This page tracks a search through 11 crystals of two elements for a minimum direct gap of 1.00 eV within 0.04 eV, with each candidate calculated separately in SIESTA 5.4.2 at the vdW-DF-cx level. Before these calculations, all structures were relaxed with PBE+D3(BJ). The following table lists the mean atomic mass of all candidates, which is already available.

| candidate | mean atomic mass (u) |
|---|---|
| SnS2 (CdI2 type) | 60.9 |
| WS2 (R3m) | 82.7 |
| Sb2Se3 (Pnma) | 96.1 |
| PtO2 (P6_3mc) | 75.7 |
| Bi2Te3 (R-3m) | 160.2 |
| GaN (P6_3mc) | 41.9 |
| GaN (wurtzite) | 41.9 |
| HfS2 (CdI2 type) | 80.9 |
| GaN (zinc blende) | 41.9 |
| Sc2Te3 (R-3m) | 94.5 |
| GaN (rock salt) | 41.9 |

Among crystals of two elements, a higher mean atomic mass has mostly gone together with a smaller minimum direct gap in earlier results. We use this to choose the next candidate.

Starting with WS2, the minimum direct gap is 1.96 eV. That is too high, so a crystal with a higher mean atomic mass is next: Bi2Te3, whose mean atomic mass is 160.2 u. It gives 0.28 eV. Below target. The next choice is Sb2Se3, with a lower mean atomic mass of 96.1 u. Its result is 0.87 eV. Because the result is too low, we choose Sc2Te3 next, whose mean atomic mass of 94.5 u is lower. Its value is 0.99 eV. This is the crystal we were looking for, so the search ends here, after four runs.